**Selecting from crystals of space group R-3c that contain oxygen by minimum direct gap**

Calculations with LDA in Quantum ESPRESSO, done for one candidate at a time, are used to find which of 10 crystals of space group R-3c that contain oxygen has a minimum direct gap of 1.1 eV, within 0.1 eV. Structural relaxation preceded the calculations and was done with r2SCAN.

The mean atomic mass, already known, is listed for each candidate below.

```
candidate	mean atomic mass (u)
Ga2O3	37
LaCrO3	48
InBO3	35
LaAlO3	43
LiNO3	14
CdCO3	34
GaBO3	26
In2O3	56
NaNO3	17
AgNO3	34
```

For crystals of space group R-3c that contain oxygen, earlier results point to a trend: a higher mean atomic mass mostly comes with a smaller minimum direct gap. The choice of candidates follows it.

The search begins with GaBO3, which gives 4.2 eV.

The next candidate, In2O3, has a higher mean atomic mass (56 u), as the last result was too high. It gives 1.1 eV.

The target of 1.1 eV is met within the tolerance by this crystal, and no further candidates are needed.